For RbTaO3 (C2/m), which strain along [010] under uniaxial stress brings the band gap to 3.50 eV, within 0.01 eV? We calculate it with PBEsol, using Quantum ESPRESSO. The available runs are at 0, +1.2, +2.4 and +3.6 % only.

The first run, at 0 %, gives 3.59 eV.

The first run used an end of the available range and gave a value above the target. Only settings on one side remain, so +2.4 % is run next. It gives 3.50 eV. The result matches 3.50 eV within the tolerance, which ends the search after two runs.